Pressure as a control on the lattice parameter c of AlB2SbP2 (P3m1)

The task was to find the pressure that brought the lattice parameter c of AlB2SbP2 (P3m1) to 9.0091 Å, within 0.0100 Å. Calculations were done with PBE in VASP. Runs were possible only at 0, 2.5, 5 and 10 GPa.

A first run at 5 GPa gave 8.8957 Å. 2.5 GPa came next and gave 8.9500 Å. It was chosen because the value had been too low and pressure usually shortens the lattice parameters.

Following a straight line through the previous two runs to about -0.2 GPa, we ran at the nearest setting, 0 GPa, and obtained 9.0101 Å. This met the target of 9.0091 Å within the tolerance after three runs in total.